## Searching crystals that contain titanium for a chosen Young's modulus

Which of 12 crystals that contain titanium has a Young's modulus of 183.78 GPa, within 10.00 GPa? The Young's modulus is calculated with PET-OMat-S in UPET, one candidate at a time.

For each candidate, the formation energy is already known from previous calculations. The table lists these values.

```
candidate	formation energy (eV/atom)
TiSi4C5 (I-4m2)	-0.17
TiInAs2 (P3m1)	-0.21
TiGa2InSb4 (Pmm2)	-0.02
Ti3CrMoN5 (I4mm)	-1.20
TiAlB4 (Pmmm)	-0.51
SrTiCuH6 (F-43m)	-0.06
Ti2Ta2NiRu5 (P4mm)	-0.40
TiAl3Ni4 (Im-3m)	-0.57
TiGa5Cu2 (I4/mmm)	-0.18
TiAlAgRu (I-4m2)	-0.28
Ti2TaWSi4 (Pmm2)	-0.32
TiTaCu2 (P4/mmm)	0.05
```

Earlier results for crystals that contain titanium show that those with a higher formation energy mostly have a lower Young's modulus. This guides the choice of the next candidate.

1. First comes TiGa2InSb4, with a Young's modulus of 28.43 GPa.
2. The result is below the target. A crystal with a lower formation energy is next, Ti2Ta2NiRu5 at -0.40 eV/atom, and it gives 242.48 GPa.
3. The last two results, on a straight line, point to a formation energy of about -0.30 eV/atom. Among those left, TiAlAgRu is closest with -0.28 eV/atom. Its result is 81.58 GPa.
4. A linear estimate through the last two points gives a formation energy of about -0.36 eV/atom. The nearest candidate still untried is Ti2TaWSi4, at -0.32 eV/atom, and it gives 127.27 GPa.

The search ends without a match. Based on the results so far and the rule that guided the search, the wanted crystal should have a formation energy between -0.40 eV/atom and -0.32 eV/atom. None of the untried candidates falls in that range. The closest result was that of Ti2TaWSi4, at 127.27 GPa.